Calculations at the PBE level in VASP 6.6.1 are used here to find at which biaxial strain in the (010) plane the strain normal to the plane of Ta2PN2Cl (Pc) equals -0.56 %, within 0.10 %. For now, the runs are limited to the settings -2, -1, +1 and +2 %.

The first run, at +2 %, gives -1.05 %. Our value at this stage is too low, and a crystal that is stretched in a plane usually gets thinner across it. The next setting is therefore -1 %, with a result of 0.60 %. A straight line through the last two runs reaches the target at about +1.1 %. The nearest available setting is +1 %, which gives -0.53 %. With -0.53 % at +1 %, the target of -0.56 % is met after three runs.